I looked for the isotropic strain that brings the shortest interatomic distance of SiO2 (rutile) to 1.779 Å, within 0.002 Å, using LDA in the unnamed plane-wave code and trying one setting after another. The settings open to us are 0, +0.6, +1.2, +1.8, +2.4 and +3 %, and no other values can be run.

My starting point was 0 %, and the result there was 1.754 Å.

The value so far was too low, and since stretching the lattice lengthens the bonds, the next setting had to lie on the side that corrects this. I chose +1.8 %, which gave 1.778 Å.

This run, at +1.8 %, gave 1.778 Å, which is close enough to 1.779 Å, and so two runs were enough.